Calculations with PBEsol, run in VASP 6.6.1, are used to locate the share of Ge replaced by Sn at which the lattice parameter c of Ni2Pd4Ge3 (Amm2) comes to 6.7870 Å, with a tolerance of 0.0400 Å. Calculations are available at 0, 33.3, 66.7 and 100 % and at no other settings.

We begin at 33.3 %, where the calculation yields 6.6137 Å.

With only one value, and that one below the target, the direction of the next step is not yet known. A run at 66.7 % is therefore added, giving 6.7687 Å.

With this result inside the tolerance, the search stops here, having taken two runs.